Which of 12 films that contain magnesium has a band gap of 2.2 eV, within a tolerance of 0.1 eV? To answer this, the band gap is computed for each candidate in turn with PBE in SIESTA 5.4.2. The table below lists the mean nearest-neighbour distance of every candidate, taken from earlier calculations.

| candidate | crystal structure | film | mean nearest-neighbour distance (Å) |
|---|---|---|---|
| MgSnAs2(11-20) | R3m | 4.3 Å | 2.5835 |
| SrCaMg4(10-10) | – | 11 Å, Sr at the surface | 3.2193 |
| MgTe(10-10) | wurtzite | 4.0 Å | 2.7738 |
| MgCd2(0001) | – | 7 Å, Cd at the surface | 2.9604 |
| MgZn4S5(11-20) | R3m | 3.9 Å | 2.3043 |
| MgMnS2(010) | Cm | 5.5 Å | 2.4236 |
| MgAu(110) | CsCl type | 6.9 Å | 2.8260 |
| CaMg2BiAs(11-20) | – | 10 Å, As at the surface | 2.8068 |
| MgHgS2(110) | – | 11 Å, Hg at the surface | 2.6345 |
| MgZnO2(11-20) | P3m1 | 9.9 Å | 1.9606 |
| MgTiNi2Bi2(11-20) | R3m | 4.3 Å | 2.4471 |
| CaMg2Bi2(11-20) | P-3m1 | 9.5 Å | 3.0030 |

For films that contain magnesium, the band gap has been found in most cases to decrease as the mean nearest-neighbour distance increases, which informs the selection of the next candidate.

Starting with CaMg2Bi2(11-20), the calculated band gap amounts to 0.7 eV.

As the result is too low, MgSnAs2(11-20) is chosen next, its mean nearest-neighbour distance of 2.5835 Å being smaller. It produces 1.2 eV.

Because this value is below the target, the next calculation concerns MgMnS2(010), whose mean nearest-neighbour distance is smaller, at 2.4236 Å. It returns 0.4 eV.

For MgMnS2(010), the result moved away from the target in spite of the rule of thumb. Evidently the mean nearest-neighbour distance is not all that matters, and further candidates are considered. Since the value falls short of the target, the search turns to a crystal with a smaller mean nearest-neighbour distance, namely MgZnO2(11-20) (1.9606 Å). The result is 2.1 eV.

Accordingly, this is the crystal sought, and no further candidates need to be examined.